Calculations with r2SCAN, performed in VASP 6.6.1, are used to determine the strain along [100] under uniaxial stress at which AlGa2SbAs2 (Imm2) attains a minimum direct gap of 0.74 eV, to within 0.01 eV. The set of settings at which calculations were possible is limited to -2.25, -1.5, -0.75 and 0 %.

The search begins at 0 %, where the value obtained is 0.85 eV. A value that is too high at an extreme setting leaves only one direction open. Accordingly, −0.75 % was examined next, and it gave 0.83 eV. The change was in the right direction but insufficient. Continuing in the same direction, a calculation at −1.5 % gives 0.79 eV. A straight line through the preceding two runs meets the target at approximately −2.44 %. Since −2.25 % is the nearest setting available, the calculation is made there, giving 0.74 eV. The result is therefore within the tolerance, and the search concludes.

For reference, the table below lists every run discussed so far, arranged in the order of execution.

| strain (%) | minimum direct gap (eV) |
|---|---|
| 0 | 0.85 |
| −0.75 | 0.83 |
| −1.5 | 0.79 |
| −2.25 | 0.74 |